For Si4Ge7Sn (Cm), the share of Si replaced by P was sought at which the lattice parameter b equalled 4.101 Å to within 0.003 Å. The runs used PET-OMat-S in UPET. Calculations could be carried out only at 0, 8.33, 12.5 and 25 %.

Starting at 8.33 %, the calculated value was 4.048 Å.

The value was below the target. Since one run gave no direction, a second run followed at 25 %, giving 4.101 Å. With the result within the tolerance around the target of 4.101 Å, the search was complete after two runs.